At which biaxial strain in the (10-10) plane does the strain normal to the plane of MgZn5O6 (R3) reach 4.052 %, within 0.400 %? Calculations with rigid-ion Morse in LAMMPS answer this. Calculations are available only at the following settings: -3, -1.5, +1.5 and +3 %.

The first run, at -1.5 %, gives 1.944 %. The value so far is too low. Since a crystal that is stretched in a plane usually gets thinner across it, the next setting should lie on the side this indicates, so we try -3 %. It gives 4.048 %. The result lies within the tolerance, so no further runs are needed.